Problem: find the strain along [100] under uniaxial stress at which the volume per atom of ZnSnS2 (Pm) reaches 25.839 Å³ within 0.030 Å³. The volume per atom is calculated with r2SCAN+rVV10 in the unnamed code. Runs can be performed at -1, 0, +1 and +2 %, and at no other setting.

Run 1: at 0 %, result 25.477 Å³. The current result is too low, and stretching a crystal usually gives it more volume. The search therefore moves to +2 %. Result: 25.847 Å³. With this result the target of 25.839 Å³ is reached within the tolerance, and the search stops. By interpolation, the setting for exactly 25.839 Å³ is about +1.96 %.